Tuning the volume per atom of InTe (rock salt) by adjusting the pressure

For InTe (rock salt), the aim is a volume per atom of 28.54 Å³ within 0.20 Å³. The pressure is varied, and each setting is calculated with MACE-MPA-0 in MACE. Only the settings 0, 2, 4, 6 and 8 GPa were available for the runs.

A first calculation at 2 GPa gives a value of 29.66 Å³.

Because pressure lowers the volume per atom, a result that is too high tells us which side of the range to try next. We therefore choose 6 GPa and obtain 27.56 Å³.

A straight line through the last two runs reaches the target at about 4.1 GPa. The nearest available setting is 4 GPa, which gives 28.47 Å³.

Since this matches the target of 28.54 Å³ within the tolerance, no further runs are needed.